The question is which of 11 crystals that contain cadmium has a bulk modulus of 45.99 GPa, within 2.00 GPa. It is answered by calculating the bulk modulus of the candidates one by one, with PET-MAD-S 1.6+D3(BJ) in UPET 0.3.1. The table below gives the volume per atom for each candidate, as obtained in earlier calculations.

```
candidate           volume per atom (Å³)
Zn3CdBr2Cl6 (P3m1)                22.835
ZnCdSiS4 (Imma)                   19.099
CdTe (P6_222)                     30.709
Cd6Te4SeS (C222)                  31.761
Zn3CdSeS3 (P3m1)                  21.365
BaCd2SeC (P3m1)                   23.353
Cd10TeSe8S (C222)                 28.562
Cd2TeS (P3m1)                     29.475
Cd2BrCl3 (P3m1)                   25.645
Mg3CdSe2S2 (Pm)                   24.679
ZnCd2Te3 (Cmc2_1)                 32.157
```

Earlier results for crystals that contain cadmium show that those with a larger volume per atom mostly have a lower bulk modulus. This is used to guide the choice of the next candidate. The calculation is first made for Zn3CdSeS3, giving 69.00 GPa. A larger volume per atom should bring the value down, so Cd10TeSe8S is chosen, with 28.562 Å³. Its result is 49.89 GPa. A linear estimate from the last two results gives a volume per atom of about 30.031 Å³ for the target. Among those left, Cd2TeS is nearest with 29.475 Å³. It gives 49.00 GPa. This result is too high, so a crystal with a larger volume per atom is chosen next: CdTe, whose volume per atom is 30.709 Å³. It gives 45.24 GPa. This result lies within the tolerance, and the search among the crystals is stopped here after four runs.